Target: a lattice parameter a of 5.30 Å for CoSi2 (fluorite), within 0.01 Å, to be reached by adjusting the share of Si replaced by Cd. Runs use HSE06 in the unnamed code. Runs are possible only at 0, 6.25, 12.5 and 25 %.

The first run, at 25 %, gives 5.53 Å.

First run at an end of the range: too high. Remaining settings all lie on one side, and 6.25 % is next, with 5.36 Å.

Not far enough yet. The next run, further along at 0 %, gives 5.30 Å.

Close enough to 5.30 Å, and the search stops here.